### Search among crystals of space group C222 that contain silver for a given volume per atom

Target: a volume per atom of 15.075 Å³, within 0.500 Å³, among 10 crystals of space group C222 that contain silver. Each candidate is calculated separately with PBEsol in VASP 6.6.1. The mean atomic mass of each candidate is already known:

| candidate | mean atomic mass (u) |
|---|---|
| AgPdSn8 | 116.40 |
| AgAuPb8 | 196.24 |
| Mg3Ag5 | 76.53 |
| CoAgSn8 | 111.65 |
| Ga8AgPt | 86.07 |
| In8AgAu | 122.34 |
| Mg3Cu3Ag2 | 59.91 |
| AgAuBi8 | 197.67 |
| Al8Cu3Ag | 42.86 |
| Mg3CuAg4 | 70.99 |

Trend for crystals of space group C222 that contain silver from earlier results: higher mean atomic mass, mostly larger volume per atom. The search follows this trend. The first candidate is CoAgSn8. Its volume per atom comes out as 23.291 Å³. Too high. Moving to a lower mean atomic mass, Mg3Cu3Ag2 (59.91 u) is calculated next and gives 15.290 Å³. This meets the target within the tolerance, and the search among the crystals ends here.